Finding the biaxial strain in the (0001) plane that gives Si4GeC (P3m1) a wanted volume per atom

We want the volume per atom of Si4GeC (P3m1) to come to 16.954 Å³, within 0.050 Å³, by changing the biaxial strain in the (0001) plane. Calculations with MACE-MPA-0 in MACE show when it does. Only the settings -2, -1, 0, +1 and +2 % are available for runs.

A first run at +1 % gives 17.677 Å³. The current value is too high. Since stretching a crystal usually gives it more volume, we choose 0 %, and the result is 17.446 Å³.

A straight line through the last two runs reaches the target at about −2.1 %. The nearest available setting is −2 %, which gives 16.987 Å³. The search is done: −2 % gives 16.987 Å³, close enough to 16.954 Å³. It took three runs.

The runs described above appear below in the same order as they were made.

| strain (%) | volume per atom (Å³) |
|---|---|
| 1 | 17.677 |
| 0 | 17.446 |
| −2 | 16.987 |